# Finding a given density among crystals that contain selenium

Task: find which of 12 crystals that contain selenium has a density of 5.286 g/cm³, within 0.100 g/cm³. Density calculated one candidate at a time with PBE+D3(BJ) in VASP.

Candidates with their known mean atomic mass:

| candidate | structure | mean atomic mass (u) |
|---|---|---|
| Zr3Te2Se4 | P-3m1 | 93.9 |
| Ga2In4Se5S | Cm | 85.5 |
| HfReSeS3 | P3m1 | 90.0 |
| LuAgTeSe | R3m | 122.4 |
| ScSb3Te3Se3 | R3m | 103.0 |
| Al4Se3S | Pm | 47.1 |
| HfSeS | P2/m | 96.5 |
| Pt3Te2Se3S | P3m1 | 123.3 |
| LaAgTeSe | R3m | 113.3 |
| In3Se2S | Cm | 89.1 |
| Ga3InSe4 | Cm | 80.0 |
| Sb8TeSe3 | P3m1 | 111.5 |

Among crystals that contain selenium, those with a higher mean atomic mass have mostly had a higher density in earlier results, so the search uses mean atomic mass as a guide.

Run 1, HfReSeS3: density 7.492 g/cm³. Above target. The next candidate, Al4Se3S, has a lower mean atomic mass of 47.1 u and returns 3.294 g/cm³. This is too low, so the next candidate has a higher mean atomic mass: Ga3InSe4, with 80.0 u. It gives 5.173 g/cm³. A line through the last two points gives mean atomic mass near 82.0 u. Ga2In4Se5S, at 85.5 u, is nearest. Result 5.241 g/cm³. That meets the target of 5.286 g/cm³, so this crystal is the one looked for. Stopped after four runs.